Using GPAW 26.7.0 with PBEsol, we search for the biaxial strain in the (11-20) plane that brings the strain normal to the plane of GeTe (R3m) to 0.764 % within 0.070 %. Calculations are available only at -1.6, -0.8, +0.8 and +1.6 %.

The run at +1.6 % returns -0.706 %. Because a crystal that is stretched in a plane usually gets thinner across it, a value that is too low points to -0.8 %. It gives 0.360 %. The last two results, joined by a straight line, meet the target near -1.71 %. At -1.6 %, the closest available setting, the value is 0.723 %. This is within tolerance of the target, and no further runs are needed.